Calculations with PBEsol in VASP 6.6.1 are used to find at which biaxial strain in its plane the ionisation energy of Ga4Se3S (single layer) comes to 5.90 eV, within 0.01 eV. The choice of setting is limited to -1, -0.5, 0, +0.5 and +1 %.

A first calculation at -1 % yields 6.01 eV.

The starting setting was at the edge of the range, and its value is too high. So the search can only move one way. Next is 0 %, with a result of 5.95 eV.

From a straight line through the last two points, the target lies at about +0.83 %. The run at +1 % gives 5.90 eV.

This lies within the tolerance. The search stops here, after three runs.